For GaBSb2 (R3m), where does the lattice parameter a hit 3.943 Å, to within 0.007 Å, as we vary the share of Sb replaced by Ge? We find out with r2SCAN in VASP 6.6.1. Now, runs can be done at 0, 7.14, 12.5 and 25 %, but not at any other setting.

Beginning at 25 %, the result is 3.883 Å.

An extreme setting was tried first, and its value is too low. The search therefore moves to the remaining side, starting with 12.5 %, which yields 3.946 Å.

That is close enough, and with two runs made the search is finished.